**Searching crystals that contain oxygen for a given minimum direct gap**

Here the aim is to find, among 12 crystals that contain oxygen, one with a minimum direct gap of 2.4 eV, within 0.2 eV. The calculations use LAK in VASP and cover one candidate at a time. The crystal structures had been relaxed with r2SCAN+D3(BJ) before these calculations.

The following table gives the mean atomic mass of every candidate. This property is known in advance.

```json
[
  {"candidate": "BiIO (P4/nmm)", "mean atomic mass (u)": 117.29},
  {"candidate": "ZnSn3O4 (Pmm2)", "mean atomic mass (u)": 60.69},
  {"candidate": "H2O (I4_1/amd)", "mean atomic mass (u)": 6.00},
  {"candidate": "MgSnO2 (Imma)", "mean atomic mass (u)": 43.75},
  {"candidate": "H2O (Cmc2_1)", "mean atomic mass (u)": 6.00},
  {"candidate": "MgSn5O6 (P4mm)", "mean atomic mass (u)": 59.49},
  {"candidate": "H2O (P4_2nm)", "mean atomic mass (u)": 6.00},
  {"candidate": "MgCd2SnO4 (Amm2)", "mean atomic mass (u)": 53.98},
  {"candidate": "H2O (C222_1)", "mean atomic mass (u)": 6.00},
  {"candidate": "SnO (Pmn2_1)", "mean atomic mass (u)": 67.35},
  {"candidate": "Ge3Bi2O9 (P6_3/m)", "mean atomic mass (u)": 55.70},
  {"candidate": "H5C9SClO (P-1)", "mean atomic mass (u)": 11.57}
]
```

For crystals that contain oxygen, a higher mean atomic mass mostly goes with a smaller minimum direct gap. The search uses this as a guide. The search starts with H2O (I4_1/amd). It gives 6.5 eV. The value is too high. So the search moves to a higher mean atomic mass. The next candidate is SnO (67.35 u), which gives 2.4 eV. So this crystal meets the target of 2.4 eV. The search stops.